The search looks for the biaxial strain in the (0001) plane that brings the volume per atom of KCaCO3F (P-6m2) to 14.06 Å³ within 0.04 Å³, using PET-OMat-S calculations in UPET. Only the settings -3.6, -2.4, -1.2 and 0 % are available for runs.

A first run at 0 % yields 14.85 Å³. With the value too high, the search moves toward -2.4 % because stretching a crystal usually gives it more volume. That run gives 14.34 Å³.

The linear estimate from the last two runs is about -3.7 %. The next run uses the nearest available setting, -3.6 %, and gives 14.09 Å³. This meets the target 14.06 Å³ within the tolerance. The search ends here, after three runs.